Among 11 crystals that contain gallium, we look for one whose Debye temperature is 707.08 K, to within 10.00 K. Each candidate is calculated separately with MACE-MPA-0, using MACE 0.3.16. The following table shows the mean atomic mass for all candidates, taken as known.

```
candidate    structure  mean atomic mass (u)
GaRh5P          P4/mmm                    88
AlGa2N3          P-3m1                    35
Nb6GaPb           Pm-3                   104
GaIn4As4P        I-4m2                    86
Ba2GaSbO6       P4/mmm                    56
Ga2Ni6B          P-62m                    56
AlGa3InBP6          P1                    46
GaIn4AsP4         Imm2                    73
Ga2Ag2TeSe3       Fmm2                    90
TiGaFeCo         F-43m                    58
AlGa8Ni6           R-3                    62
```

To choose among the candidates, we use a trend seen in earlier results for crystals that contain gallium: those with a higher mean atomic mass mostly show a lower Debye temperature. Our starting candidate is Ba2GaSbO6. Its Debye temperature turns out to be 465.11 K. Since the value is too low, the next candidate should have a lower mean atomic mass. We take AlGa2N3, with 35 u, which gives 710.61 K. That matches the target of 707.08 K, so this is the crystal we wanted, and the search is complete after two runs.